Mean nearest-neighbour distance of Al3AsP2 (P3m1) as a function of strain along [0001] under uniaxial stress

We search for the strain along [0001] under uniaxial stress that brings the mean nearest-neighbour distance of Al3AsP2 (P3m1) to 2.3702 Å ± 0.0006 Å, using PET-OMAD-S+D3(BJ) in UPET 0.3.1. Runs are restricted to -1, -0.5, 0, +0.5 and +1 %, with no intermediate settings possible.

A first calculation at +1 % returns 2.3749 Å. The value so far is too high. Since stretching a crystal usually moves its atoms apart, the next run uses +0.5 %, which gives 2.3730 Å. The last step did not go far enough. Continuing in the same direction to 0 % yields 2.3701 Å. That matches the target of 2.3702 Å within the tolerance, and the search stops here. Exactly 2.3702 Å would lie at about +0.017 %, interpolated between the runs.